My aim was to find a crystal among 13 crystals of space group R3m with an effective hole mass of 0.279 mₑ, allowing a deviation of 0.020 mₑ. Each candidate was calculated separately with PBE+D3(BJ) in SIESTA.

The following table shows the band gap of the candidates, as known from earlier calculations.

| candidate | band gap (eV) |
|---|---|
| InBSbP | 0.574 |
| GaInSeS | 0.593 |
| In2SeS | 0.413 |
| Al2AsP | 1.381 |
| Mg4CdSe5 | 1.818 |
| AlGa4As5 | 0.576 |
| LuTlPI | 1.593 |
| ZnSiN2 | 0.744 |
| RbLuAsI | 2.036 |
| Al2In3As3P2 | 0.558 |
| Mg4CdS5 | 2.436 |
| CuAgIBr | 1.044 |
| Mg4CdTe5 | 1.851 |

Since earlier results for crystals of space group R3m show that a larger band gap mostly means a larger effective hole mass, I used the band gap to decide where to look next.

My first calculation was for Mg4CdSe5, with a result of 0.488 mₑ. This was too high, so I chose a crystal with a smaller band gap next: Al2AsP, whose band gap is 1.381 eV. It gave 0.283 mₑ. This crystal matches the target of 0.279 mₑ within the tolerance, which ended my search.